The aim is to find the share of Sn replaced by Si at which SnO2 (rutile) has a longitudinal speed of sound of 11.6 km/s (within 0.2 km/s), using PBEsol calculations carried out with VASP 6.6.1. Runs are restricted to 25, 50, 75 and 100 %.

Starting at 25 %, the calculation yields 7.1 km/s. Here the opening run sat at a limit of the range and came out too low. The search therefore turns to the remaining side, where 50 % gives 7.7 km/s.

Moving in the same direction but further, to 75 %, yields 9.4 km/s. A further step in the same direction, to 100 %, gives 11.7 km/s. That is close enough to 11.6 km/s, and the search concludes after four runs.